## GeSb4Te7 (P-3m1) and the biaxial strain in the (0001) plane needed for a target volume per atom

This search asks which biaxial strain in the (0001) plane gives GeSb4Te7 (P-3m1) a volume per atom of 32.463 Å³, to within 0.060 Å³. Each step is an rVV10 calculation in the unnamed plane-wave code. Each candidate setting must come from this list: -2, -1, 0, +1 and +2 %.

At +2 %, the calculation returns 33.720 Å³. So far the result is too high, and physics points the way: stretching a crystal usually gives it more volume. The search therefore tries 0 % and obtains 33.113 Å³. A linear estimate from the last two results points to about -2.1 %. We run the closest setting, -2 %, and get 32.499 Å³. This result lies close enough to the target of 32.463 Å³, and the search ends after three runs.